### Finding the pressure at which AlGaBN3 (P3m1) reaches a target lattice parameter a

Here is how I found the pressure at which AlGaBN3 (P3m1) has a lattice parameter a of 2.924 Å, to within 0.002 Å. All runs were done with PET-MAD-S 1.6 in UPET. I should add that I can only run the calculations at 0, 2.5, 5, 7.5 and 10 GPa and at nothing in between.

To begin with I tried 0 GPa, which gave 2.968 Å. Since the value was too high and pressure usually shortens the lattice parameters, the sensible next step was 2.5 GPa. It gave 2.956 Å. A straight line through the last two runs reaches the target at about 9.2 GPa, and the nearest setting available is 10 GPa, which gave 2.924 Å. Since this lies within the tolerance, the search was complete after three runs.